Which of 11 crystals of space group P4/mmm has a density of 8.5 g/cm³, within 0.3 g/cm³? The density is calculated with MACE-MPA-0 in MACE 0.3.16, one candidate at a time. The mean atomic mass of every candidate is already known and is listed below.

```
candidate   mean atomic mass (u)
La2ScFeO6                   47.5
ZrHf2Pb3O9                  80.9
TiMo                        71.9
SnPbTeSe                   133.1
FeNi2Pt3                   126.4
Co2NiPt                     92.9
CoPdSn4                    106.7
Rb2ScTa2O8                  54.3
Ba2NbInO6                   57.8
Ti5Ni3                      51.9
Sr2TaRuO6                   55.3
```

For crystals of space group P4/mmm, earlier results show that mean atomic mass and density mostly rise together: a higher mean atomic mass usually means a higher density. The choice follows from this.

1. Our first choice is Sr2TaRuO6, and its density is 6.9 g/cm³.
2. The value falls short of the target, which points to a crystal with a higher mean atomic mass. TiMo has 71.9 u, and its calculation gives 7.5 g/cm³.
3. A straight line through the last two results puts the target at a mean atomic mass of about 99.6 u. Among the remaining candidates, Co2NiPt comes nearest, with 92.9 u, and gives 12.5 g/cm³.
4. A linear estimate based on the last two results points to a mean atomic mass of about 76.1 u. We take ZrHf2Pb3O9, whose mean atomic mass of 80.9 u is closest among those left, and get 9.2 g/cm³.

Across four runs, no crystal was found that meets the requirement. The reasoning is as follows: the rule and the results gathered so far point to a mean atomic mass between 71.9 u and 80.9 u, but none of the candidates still untried has a value in that window. The closest result was obtained for ZrHf2Pb3O9, namely 9.2 g/cm³.